Question: which of these 14 crystals of three elements reaches a volume per atom of 23.73 Å³, within 0.50 Å³? I answer it by calculating candidates one by one with LDA in VASP 6.6.1.

Known in advance is the mean atomic mass of each candidate, as follows.

```
candidate	structure	mean atomic mass (u)
Ge4Se3S	P4/mmm	70
GaBN2	P-6m2	27
Cd5HgTe6	P3m1	127
MgSiN2	P-6m2	20
Ta4NbC5	R-3m	88
V6PN2	P312	41
CsAsF6	R-3	40
LiBiSe2	P4mm	93
LaScO3	P-6m2	46
SiSn3O8	Immm	43
InAu3Se2	Pmmm	144
CoOsSb4	P2/m	123
TiCoCu2	P4mm	58
ZrTi3N4	C2/m	36
```

Among crystals of three elements, a higher mean atomic mass has mostly gone with a larger volume per atom in earlier results, and this guides my choice.

The first candidate is CoOsSb4. Its volume per atom is 20.13 Å³. To bring the value up I need a higher mean atomic mass, so I calculate InAu3Se2 (144 u) and find 23.62 Å³. The result is within the tolerance, so this is the crystal I wanted.